**Which of the crystals that contain vanadium has the wanted effective hole mass?**

Task: which of 13 crystals that contain vanadium has an effective hole mass of 0.955 mₑ, within 0.070 mₑ? We calculate the effective hole mass with PBE in the unnamed code, one candidate at a time. Earlier calculations provide one more number per candidate, the band gap. See the table.

```
candidate,band gap (eV)
LiV2HO6 (R3),2.196
V2Tl4O7 (P-3m1),2.580
VCoSi (half-Heusler),0.570
Li2NbVO6 (R-3),1.329
NbVZnCdO7 (P1),2.864
VInO4 (Cmmm),0.609
VAu3Se3S (R3m),0.474
V2Ag4O7 (P-3m1),0.631
V3Bi3N8 (Pm),0.337
Ba2VSbO6 (Amm2),2.843
VAgO3 (Fd-3m),0.594
VGe2SbO6 (Amm2),1.581
Sc3V3N8 (P-6),0.612
```

Which candidate comes next? For crystals that contain vanadium, earlier results help. A larger band gap there mostly means a larger effective hole mass. The first candidate is Li2NbVO6. The calculation gives 1.779 mₑ. The value is above the target. So the next crystal should have a smaller band gap. V3Bi3N8 has 0.337 eV, and it gives 0.927 mₑ. The search ends here, after two runs. This is the crystal we looked for.